The goal is a crystal with a density of 6.184 g/cm³. A deviation of up to 0.500 g/cm³ is accepted. There are 12 crystals of two elements to choose from. We calculate them one by one with PBEsol in VASP. Each candidate is listed below with its known mean atomic mass.

| candidate | mean atomic mass (u) |
|---|---|
| Mo3Si (Pm-3n) | 79 |
| NaS (rock salt) | 28 |
| Sn3N4 (P6_3) | 59 |
| Ag3Au (P6_3/mmc) | 130 |
| Al3Rh (P4/mmm) | 46 |
| NbW (P3m1) | 138 |
| LiMg (P4/mmm) | 16 |
| SiGe (P6_3/mmc) | 50 |
| PtGe (Pnma) | 134 |
| YAu (CsCl type) | 143 |
| Si7Ge3 (R3m) | 41 |
| TaW (Cmmm) | 182 |

Earlier work on crystals of two elements shows a trend. A higher mean atomic mass mostly comes with a higher density. The next candidate is chosen with this in mind.

First comes Mo3Si. Its result is 9.126 g/cm³. This is too high. So a crystal with a lower mean atomic mass is next: SiGe, with a mean atomic mass of 50 u. It gives 3.940 g/cm³. From the last two results, a linear estimate gives a mean atomic mass of about 63 u. Among the remaining crystals, Sn3N4 is nearest, at 59 u. The calculation gives 5.899 g/cm³. The crystal matches the target within the tolerance. The search ends.